**Finding the share of Ta replaced by V at which TaN (WC type) reaches a wanted lattice parameter a**

At which share of Ta replaced by V does the lattice parameter a of TaN (WC type) reach 2.94 Å, within 0.01 Å? We answer this with PET-MAD-S 1.6 calculations in UPET 0.3.1. Runs can be performed at 0, 33.3, 66.7 and 100 %, but not at any intermediate setting.

We start at 66.7 %, which gives 2.82 Å. This is too low, and one run does not show which way to go, so we try 33.3 %, which gives 2.89 Å.

A linear estimate from the last two results points to about 9 %, so we run at 0 % and obtain 2.94 Å. This matches the target of 2.94 Å within the tolerance, so the search ends.

The runs are gathered in the table that follows, in the order they were performed.

```
share replaced (%),a (Å)
66.7,2.82
33.3,2.89
0,2.94
```